# Matching a wanted volume per atom within a set of crystals that contain tin

Using UPET with PET-MAD-S 1.6, we calculate the volume per atom of 16 crystals that contain tin one at a time, until one reaches 28.441 Å³ within 0.700 Å³.

Each candidate comes with a known mean atomic mass, listed here.

| candidate | mean atomic mass (u) |
|---|---|
| GeSn2C (P3m1) | 80.5 |
| Si7Sn3 (R3m) | 55.3 |
| HfSnO4 (R-3m) | 60.2 |
| SiGeSn2 (R3m) | 84.5 |
| GeSnN2 (I-42d) | 54.8 |
| Cu4AgSn (F-43m) | 80.1 |
| SnAs2S4 (Pnma) | 56.7 |
| Ge2Sn2Te3S (Cm) | 99.7 |
| GeSn2C (Pmn2_1) | 80.5 |
| Ge3SnSe4 (C2/m) | 81.6 |
| GeSn3O8 (I-42m) | 46.4 |
| SiSn2Pb (P-4m2) | 118.2 |
| Si7Sn (P3m1) | 39.4 |
| Hf3SnO8 (Pmm2) | 65.2 |
| Ba2GeSnF12 (C2/m) | 43.4 |
| Ge2Sn3C3 (Cmm2) | 67.2 |

Earlier results for crystals that contain tin show that those with a higher mean atomic mass mostly have a larger volume per atom. We use this to guide the choice of candidates.

The calculation for GeSn2C (P3m1) comes first and gives 21.799 Å³. That lies below the target, so we look for a higher mean atomic mass. The choice is Ge2Sn2Te3S, whose mean atomic mass is 99.7 u, and the result is 28.606 Å³. This is close enough to the target, so we have found the crystal in question.